A value of the biaxial strain in the (10-10) plane is sought for which ZnS (P6_3mc) has a volume per atom of 19.79 Å³, within 0.07 Å³. The volume per atom is calculated with PBE using VASP. Calculations are available only at the settings -3, -1.5, 0, +1.5 and +3 %.

The first run, at 0 %, gives 20.19 Å³. So far the value is too high. It is known that stretching a crystal usually gives it more volume, and the search is therefore moved to -1.5 %, where 19.82 Å³ results. The result agrees with the target, 19.79 Å³, to within the tolerance. The search is therefore stopped.